The task is to find, among 9 crystals that contain zirconium, one with a formation energy of -2.708 eV/atom within 0.080 eV/atom. Candidates are calculated one after another using PBEsol in SIESTA. For each candidate the mean nearest-neighbour distance is known from earlier work, and the values are shown below.

\begin{tabular}{lrr}
\hline
candidate & structure & mean nearest-neighbour distance (Å) \\
\hline
BaZrPI & R3m & 2.83 \\
ZrTiN2 & R-3m & 2.18 \\
Sr2ZrRuO6 & P4/mmm & 2.15 \\
ZrTiC2 & Pmmn & 2.21 \\
Zr2SiGeO8 & I-4 & 1.80 \\
Zr4HfC2N3 & R-3m & 2.28 \\
Zr4CoHg & I422 & 2.77 \\
Sr3Zr3In2N2 & P-4m2 & 2.53 \\
ZrHf5N6 & C2/m & 2.24 \\
\hline
\end{tabular}

For crystals that contain zirconium, previous calculations suggest that the mean nearest-neighbour distance and the formation energy tend to rise together. We choose the next candidate on that basis. First, ZrHf5N6 is calculated, giving a formation energy of -2.165 eV/atom. Since the value is too high, we try Sr2ZrRuO6, whose mean nearest-neighbour distance is smaller at 2.15 Å. The result is -2.725 eV/atom. As this falls within the tolerance, the search ends with this crystal, after two runs in total.